This section describes a search for the strain along [11-20] under uniaxial stress at which the calculated density of Hf3Ti2N5 (R-3m) equals 10.692 g/cm³ within 0.005 g/cm³. All runs used PBE as implemented in the unnamed plane-wave code. Runs are available at -1, -0.5, 0, +0.5 and +1 % and at no other settings.

The first run, at +1 %, gives 10.583 g/cm³. Because stretching a crystal usually lowers its density, a result that is too low points towards 0 %. The calculation at that setting gives 10.636 g/cm³. From the last two runs, a linear estimate puts the target at approximately -1.06 %. At -1 %, the closest available setting, the value is 10.689 g/cm³. This meets the target within the tolerance, and the search is therefore complete.